InCuO2 (R-3m): the thickness of a film with (11-20) faces is sought at which the mean nearest-neighbour distance equals 1.9139 Å within 0.0009 Å. Runs use PBE in the unnamed code. Runs are available only at 5, 6.7, 8.4 and 10.1 Å.

At 5 Å the result is 1.9020 Å.

The first run used the setting at one end of the range, and its value came out too low. That leaves only the settings on one side, so 6.7 Å is tried next. It gives 1.9140 Å.

This is within tolerance. The search ends.